### Biaxial strain in the (111) plane required for a target density in HgSe (zinc blende)

The question was at which biaxial strain in the (111) plane the density of HgSe (zinc blende) reached 8.02 g/cm³, within 0.02 g/cm³. It was answered with Stillinger-Weber calculations in LAMMPS 22 Jul 2025. Runs were available for -2.4, -1.2, 0, +1.2 and +2.4 %, and only for these.

The run at 0 % came first and yielded 8.25 g/cm³. +1.2 % was run next and gave 8.14 g/cm³. It lay on the side indicated by physics, since stretching a crystal usually lowers its density and the value so far had been too high.

A linear estimate from the last two runs put the target at about +2.5 %. The run was made at +2.4 %, the closest setting available, and gave 8.03 g/cm³. With this the target of 8.02 g/cm³ was met within the tolerance, and the search stopped.